The task: find one of 13 sheets that contain selenium whose interlayer binding energy is 0.40 J/m², within 0.01 J/m². We calculate candidates one by one with PBE+D3(BJ) in VASP 6.6.1.

The table below shows the layer spacing for each candidate, taken from earlier calculations.

| candidate | form | layer spacing (Å) |
|---|---|---|
| GaSbTeSe2 | parallel, Se over Te | 10.1861 |
| InBiTe2Se | turned 180°, Te over In | 9.8200 |
| Sc2CdSe4 | parallel, Se over a deeper Se | 13.0600 |
| HfTeSe | turned 180°, Te over Te | 6.4724 |
| MoSeS | parallel, Se over Mo | 6.2196 |
| NbSe2 | turned 180°, Se over Se | 6.7497 |
| BiAsTeSe2 | turned 180°, Te over Se | 10.4858 |
| TaSe2 | turned 180°, Se over Ta | 6.3633 |
| BiSbTeSe2 | parallel, Se over Sb | 10.0194 |
| Pt3Te2Se4 | parallel, Se over Pt | 15.2912 |
| ScSbTe2Se | parallel, Se over Te | 10.6276 |
| MoSe2 | turned 180°, Se over Se | 6.9771 |
| NbTeSe | turned 180°, Se over a hollow | 6.3744 |

We draw on earlier results for sheets that contain selenium. In these, a larger layer spacing mostly means a lower interlayer binding energy. That steers the choice.

Candidate one is BiAsTeSe2. The calculation gives 0.25 J/m². The result lies below the target. The next candidate needs a smaller layer spacing. We take NbSe2 (6.7497 Å) and get 0.40 J/m². This crystal fits the target of 0.40 J/m². We end the search here.